DFTB+ calculations with non-SCC DFTB+LJ guide the search. The target is a band gap of 1.861 eV for MoS2 (P6_3/mmc), within 0.040 eV. We vary the biaxial strain in the (0001) plane. We take the structures as relaxed with PBE+D3(BJ). Only a fixed set of settings is available: -1, 0, +1 and +2 %.

Run one uses -1 % and yields 2.148 eV.

The first run used a setting at one end of the range and gave a value that is too high. Only settings on one side remain. The next run therefore uses +1 %, which gives 1.594 eV.

We draw a straight line through the last two results. It hits the target near 0.0 %. We run at 0 %, the closest setting, and get 1.865 eV.

This is close enough. We end the search here.